To find which of 9 crystals of space group P6_3/mmc that contain hydrogen has a band gap of 3.062 eV within 0.100 eV, I calculated the candidates one by one with PBEsol in FLEUR MaX-R8.1. The structures used here are those obtained from an earlier relaxation with PBE.

For all candidates, the mean atomic mass is known beforehand. The values are listed below.

| candidate | mean atomic mass (u) |
|---|---|
| BaLiPdH3 | 42.29 |
| SrReH9 | 25.72 |
| NiHI | 62.20 |
| CaHBr | 40.33 |
| CaReH9 | 21.40 |
| CaHI | 56.00 |
| CaHCl | 25.51 |
| BaNaPdH3 | 44.96 |
| VHI | 59.62 |

Earlier results for crystals of space group P6_3/mmc that contain hydrogen show that those with a higher mean atomic mass mostly have a smaller band gap. I used this to guide the choice of the next candidate.

Starting with VHI, I obtain 0.000 eV.

Because this is too low, I picked SrReH9 next, with a lower mean atomic mass (25.72 u). The calculation yields 3.537 eV.

The value is above the target. Moving to a higher mean atomic mass, I calculated CaHBr, whose mean atomic mass is 40.33 u, and found 3.107 eV.

That is within the tolerance of the target, and I stopped the search at this crystal.